**Tuning the mean nearest-neighbour distance of Mg2Pb (CdI2 type) by thickness of a film with (10-10) faces**

Mg2Pb (CdI2 type), mean nearest-neighbour distance. Want 3.066 Å, within 0.006 Å. Will scan thickness of a film with (10-10) faces. PET-MAD-S 1.6 calculations in UPET. Settings are limited to 5.9, 8.8, 11.7 and 14.7 Å. Other values cannot be run.

Run 1, at 8.8 Å, gives 3.040 Å. Under the target. A second setting is needed, 11.7 Å. Result is 3.044 Å. Still short of target. Pushed on to 14.7 Å. Result is 3.067 Å. That is within the tolerance. We stop here.

Full list of runs, in sequence:

| thickness (Å) | mean nearest-neighbour distance (Å) |
|---|---|
| 8.8 | 3.040 |
| 11.7 | 3.044 |
| 14.7 | 3.067 |